## A wanted elastic constant C33 among crystals of space group P3m1 that contain nitrogen

One candidate at a time, PET-OMat-S calculations in UPET 0.3.1 give the elastic constant C33 of 13 crystals of space group P3m1 that contain nitrogen until one reaches 425 GPa, within 10 GPa.

Below, the formation energy of each candidate, taken from earlier calculations.

```
candidate  formation energy (eV/atom)
Ti2MoCN2                        -1.08
AlGa2B3N6                       -0.64
AlBPN                           -0.77
Hf3W3CN5                        -0.80
EuSnN2                          -0.36
ScGa2N3                         -0.84
Ga3AsPN                         -0.17
CoSnN2                           0.37
GaIn2AsN2                        0.05
EuGeN2                          -0.33
EuSiN2                          -0.67
AlGaIn2N4                       -0.38
Ga2InSb2N                        0.27
```

Earlier results for crystals of space group P3m1 that contain nitrogen show that a higher formation energy mostly goes with a lower elastic constant C33. This guides the choice.

The first candidate is ScGa2N3. Its elastic constant C33 comes out as 304 GPa.

To bring the value up, the next candidate has a lower formation energy: Ti2MoCN2 (-1.08 eV/atom). It returns 415 GPa.

This is the crystal that was looked for.